### Screening crystals of space group C222 for one particular band gap

Among 13 crystals of space group C222, we look for a band gap of 1.300 eV, within 0.200 eV. Calculations with rSCAN in VASP handle one candidate at a time. These calculations start from structures relaxed with PBE.

The mean atomic mass of each candidate is known in advance, as the table shows:

| candidate | mean atomic mass (u) |
|---|---|
| Si2GeO6 | 25.0 |
| HfTi2SnS8 | 54.1 |
| Sn2Te6C | 112.8 |
| Sn2CO6 | 38.4 |
| In8NiAu | 117.4 |
| Al6Sb4AsP | 62.9 |
| In8AgAu | 122.3 |
| In8CuAu | 117.9 |
| In8AuPd | 122.2 |
| MgZn3Cd2O6 | 45.1 |
| HfSi2O6 | 36.7 |
| Hf2GeO6 | 58.4 |
| W2MoSi6 | 70.2 |

Among crystals of space group C222, a higher mean atomic mass usually goes with a smaller band gap. The search uses this as a guide. First up is Si2GeO6, with a result of 5.060 eV. This is above the target. A candidate with a higher mean atomic mass should help, and W2MoSi6 has one, at 70.2 u. Its result is 0.000 eV. Following a straight line through the last two points leads to a mean atomic mass of about 58.6 u. Among the remaining crystals, Hf2GeO6 is closest, at 58.4 u. It yields 4.805 eV. The last two results define a straight line. It reaches the target at a mean atomic mass of roughly 67.0 u. Al6Sb4AsP, at 62.9 u, is the nearest candidate left, and it gives 1.189 eV. This crystal matches 1.300 eV closely enough. The search is over.